**The surface energy of films with (110) faces and the search for a target value**

The aim is to find which of 14 films with (110) faces has a surface energy of 0.433 J/m², within 0.090 J/m². The surface energy is calculated for one candidate at a time with PET-MAD-S 1.6 in UPET.

The table below lists the mean nearest-neighbour distance of every candidate, taken from earlier calculations.

| candidate | crystal structure | film | mean nearest-neighbour distance (Å) |
|---|---|---|---|
| TaIrSi2(110) | Pmn2_1 | 10.0 Å | 2.4435 |
| TaNbRu2(110) | P4/mmm | 8.5 Å | 2.6432 |
| HfSiTe4(110) | Cmc2_1 | 11.4 Å | 2.6793 |
| CdCu2(110) | I4/mmm | 8.7 Å | 2.5222 |
| TlI(110) | rock salt | 15.1 Å | 3.3815 |
| ZnTe(110) | zinc blende | 4.4 Å | 2.5707 |
| PbSe(110) | rock salt | 13.1 Å | 2.8816 |
| Al2CuIr(110) | P4/mmm | 8.4 Å | 2.5326 |
| CaTe(110) | rock salt | 6.7 Å | 3.1336 |
| ScN(110) | rock salt | 6.4 Å | 2.0671 |
| PtSnTe4(110) | Imma | 8.5 Å | 2.6963 |
| YPdGe(110) | half-Heusler | 6.8 Å | 2.6491 |
| CsF(110) | rock salt | 4.3 Å | 2.7679 |
| NaCl(110) | rock salt | 7.9 Å | 2.7027 |

The choice was guided by earlier results for films with (110) faces, among which those with a larger mean nearest-neighbour distance mostly have a lower surface energy.

1. We start with CsF(110), which gives a surface energy of 0.258 J/m².
2. The result is below the target, so we choose a crystal with a smaller mean nearest-neighbour distance, namely NaCl(110) (2.7027 Å). It gives 0.387 J/m².

This is within the tolerance, and the search ended after two runs with this crystal.